Task: find the biaxial strain in the (0001) plane at which the in-plane stress of Cs6CuAuO2 (P-6m2) reaches 0.10 GPa within 0.03 GPa, using PBEsol calculations in VASP 6.6.1. The search is restricted to the settings -1, -0.5, +0.5 and +1 %.

At +1 %: 0.23 GPa. The current value is too high. As more stretching needs more tensile stress, -0.5 % is the setting to try next. It gives -0.13 GPa. Drawing a straight line through the last two results gives roughly +0.46 %. The closest setting, +0.5 %, yields 0.12 GPa. The target of 0.10 GPa is met within the tolerance, and the search stops here.